# Screening crystals that contain mercury by formation energy

The aim is to find, among 12 crystals that contain mercury, one with a formation energy of −1.503 eV/atom ± 0.080 eV/atom. Candidates are calculated one by one with PBE+U in VASP.

The table below gives the known mean atomic mass for each candidate.

| candidate | mean atomic mass (u) |
|---|---|
| MnHg2F4 (Pbam) | 76 |
| EuHgO2 (P6_322) | 96 |
| CoHgAs2O7 (C2/c) | 47 |
| Co2Hg2OF6 (I4_1/amd) | 59 |
| FeHg3O3F3 (P1) | 76 |
| Nb2NiHg2O8 (C2/c) | 60 |
| CaFeHgF6 (P-31c) | 46 |
| Gd3Hg6Ge5 (Pmmn) | 146 |
| Gd5Cu2Hg (I4/mcm) | 139 |
| Mn2Hg2OF6 (Fd-3m) | 58 |
| CsGdHgSe3 (Cmcm) | 121 |
| Gd2Al6CuHg (P4mm) | 74 |

In earlier results for crystals that contain mercury, mean atomic mass and formation energy mostly rise together. We pick candidates with this in mind.

EuHgO2 is calculated first. The formation energy is −1.918 eV/atom. This is too low. A crystal with a higher mean atomic mass is next: CsGdHgSe3, with 121 u. It gives −1.465 eV/atom. That is within the tolerance, so this crystal is the one sought. The search took two runs.